# Adjusting share of V replaced by Ta to reach a target lattice parameter c in TiV3O8 (P2/m)

This section finds the share of V replaced by Ta at which the lattice parameter c of TiV3O8 (P2/m) comes to 9.7540 Å, within 0.0300 Å, using calculations with PET-OMat-S in UPET. Calculations are available only at 0, 33.3, 66.7 and 100 %.

The first run, at 33.3 %, gives 9.3461 Å. The value is too low, and a single run does not tell which direction to take, so a second run follows at 100 %, giving 9.7510 Å. This meets the target of 9.7540 Å within the tolerance, which ends the search.